## Control of density in ZnS (zinc blende) by pressure

Using LDA in CP2K, runs at several settings of the pressure are made until the density of ZnS (zinc blende) lies within 0.02 g/cm³ of 4.55 g/cm³. Calculations are available only at 0, 2.5, 5, 7.5 and 10 GPa.

The search begins at 0 GPa, with a result of 4.33 g/cm³. The value so far is too low. Since pressure raises the density, the next setting is 5 GPa, which gives 4.55 g/cm³. This meets the target of 4.55 g/cm³ within the tolerance, and no further runs are needed.